We look for the pressure that gives TaCrC2 (P-6m2) a lattice parameter a of 3.485 Å, to within 0.004 Å. Each run is a PBE calculation in GPAW 26.7.0. Only a limited set of settings is available. It consists of 0, 5, 10 and 20 GPa.

Run one is at 0 GPa. It yields 3.577 Å.

Here the result is too high. It is known that pressure usually shortens the lattice parameters. Following this, we try 10 GPa. It yields 3.528 Å.

The linear estimate from the last two runs is 18.8 GPa. Nearest to that is 20 GPa, which gives 3.487 Å.

This is close enough to 3.485 Å. The answer is 20 GPa, with 3.487 Å, after three runs.

Here are the runs, in the order in which they were carried out.

<table>
<tr><th>pressure (GPa)</th><th>a (Å)</th></tr>
<tr><td>0</td><td>3.577</td></tr>
<tr><td>10</td><td>3.528</td></tr>
<tr><td>20</td><td>3.487</td></tr>
</table>